The pressure required for the mean nearest-neighbour distance of GaInTe2 (I222) to reach 2.861 Å, within a tolerance of 0.003 Å, is located by a series of MACE-MPA-0 runs in MACE. No settings other than 0, 1, 2, 3 and 4 GPa were available for the calculations.

A value of 2.913 Å results from the initial calculation at 0 GPa. Because pressure usually brings the atoms closer together and the current value was too high, 2 GPa was chosen for the next run, giving 2.876 Å. A straight line through the last two runs reaches the target at about 2.8 GPa. The nearest available setting, 3 GPa, gives 2.860 Å. This result is within the tolerance, so the search was concluded.